### Target band gap for Si4GeC5 (I-4m2): search over biaxial strain in the (001) plane

Calculations with PBE in Quantum ESPRESSO 7.5 are used to determine the biaxial strain in the (001) plane at which the band gap of Si4GeC5 (I-4m2) equals 1.404 eV, within 0.002 eV. Calculations are available only at the following settings: 0, +0.8, +1.6 and +2.4 %.

A first calculation at 0 % gives 1.408 eV. The first run used the extreme setting at one end of the available range, and its value was already too high. Only settings on one side of it could therefore bring the value down, and the next run used +0.8 %, which gave 1.403 eV.

This is within the tolerance, and the search was stopped after two runs. Between the runs, the interpolated setting for exactly 1.404 eV is about +0.640 %.